# A hunt through crystals that contain selenium for a given minimum direct gap

There are 11 crystals that contain selenium to choose from. We want one with a minimum direct gap of 2.506 eV, give or take 0.100 eV. Each candidate is calculated in turn with HSE06@PBE in GPAW 26.7.0. The structures themselves were not relaxed here. That was done before, with PBE. One property is known from the start: the mean atomic mass. The table lists it for every candidate.

| candidate | structure | mean atomic mass (u) |
|---|---|---|
| Zn3Be3Se2S4 | Cm | 42.4 |
| SnSeS | I2_12_12_1 | 76.6 |
| Zn4SeS3 | Cm | 54.6 |
| GeSnTeSe | R3m | 99.5 |
| KNaH2Se2 | Pm | 37.0 |
| CdPbSe2 | R3m | 119.4 |
| W3SeO12 | Pmm2 | 51.4 |
| Na3NbSe4 | I-43m | 59.7 |
| PbSeO3 | P2_1/m | 66.8 |
| Zn8Te3SeS4 | P3m1 | 69.6 |
| ZnCdPb6Se8 | P2/m | 128.3 |

Earlier results for crystals that contain selenium show a pattern. Those with a higher mean atomic mass mostly have a smaller minimum direct gap. This guides the choice of the next candidate.

For CdPbSe2, the first candidate, the minimum direct gap is 2.245 eV.

That is too low. So the next crystal should have a lower mean atomic mass. We pick GeSnTeSe, with 99.5 u. It gives 0.632 eV.

The result for GeSnTeSe moved away from the target, against the rule of thumb. So the mean atomic mass is not all that counts. The search goes on. To bring the value up, we need a lower mean atomic mass. W3SeO12 has 51.4 u and gives 2.512 eV.

That matches the target of 2.506 eV. The search ends here, after three runs.